## Finding the share of Nb replaced by Ta at which Hf4Nb3C7 (C2/m) reaches a target lattice parameter c

At which share of Nb replaced by Ta does the lattice parameter c of Hf4Nb3C7 (C2/m) come to 9.6711 Å, within 0.0008 Å? This was determined from r2SCAN calculations in VASP. Only the settings 0, 33.3, 66.7 and 100 % are accessible in the present set of runs.

The first run, at 33.3 %, gives 9.6683 Å. Being too low, the result alone does not indicate the way to go, so we tried 66.7 % next and obtained 9.6627 Å. The last step went the wrong way, so the next run was made on the other side, at 0 %. It gives 9.6710 Å. This lies within the tolerance, and the search for 9.6711 Å ended after three runs.

For completeness, the table below gives every run described above in chronological order.

```
share replaced (%)   c (Å)
33.3                9.6683
66.7                9.6627
0                   9.6710
```